## Finding a crystal with a given minimum direct gap among crystals of three elements

Among 9 crystals of three elements, the task is to identify a crystal whose minimum direct gap equals 1.314 eV within 0.080 eV. Each candidate in turn is calculated with PBEsol+D3(BJ) in SIESTA 5.4.2. All structures entering these calculations had previously been relaxed with r2SCAN.

The mean atomic mass of every candidate is already known and is listed in the following table.

| candidate | structure | mean atomic mass (u) |
|---|---|---|
| AlIn3N4 | Pm | 53.4 |
| Si7PbC8 | F-43m | 31.2 |
| Si2SnN4 | P2_1/m | 33.0 |
| Si7GeC8 | R3m | 22.8 |
| Cd4HgS5 | R3m | 81.1 |
| Si7SnC8 | F-43m | 25.7 |
| Si7GeC8 | F-43m | 22.8 |
| AlGa5N6 | P31m | 38.3 |
| AlIn2Sb3 | I-4m2 | 103.7 |

The choice was guided by a trend seen in earlier results for crystals of three elements, namely that a higher mean atomic mass mostly comes with a smaller minimum direct gap.

1. As a starting point, AlIn3N4 is calculated, giving a minimum direct gap of 0.462 eV.
2. The value falls short of the target, and the search therefore moves to a lower mean atomic mass. For Si7SnC8, with a mean atomic mass of 25.7 u, the result is 1.341 eV.

The result agrees with the target of 1.314 eV within the tolerance, and the search among the crystals ends here.